## Setting the mean nearest-neighbour distance of Si2GeN4 (Pm) by means of pressure

The target is a mean nearest-neighbour distance of 1.7298 Å for Si2GeN4 (Pm), with a tolerance of 0.0020 Å. The setting varied is the pressure. Each run uses PET-OMat-S in UPET. Calculations are available only at 0, 5, 10 and 15 GPa.

The starting point is 0 GPa. There the value is 1.7630 Å.

A result that is too high calls for a change of setting. The change is chosen because pressure usually brings the atoms closer together. 5 GPa is taken next. It yields 1.7506 Å.

By a straight line through the last two results, the target lies at about 13.4 GPa. Of the available settings, 15 GPa is nearest. It yields 1.7294 Å.

This is within the tolerance. The search ends here.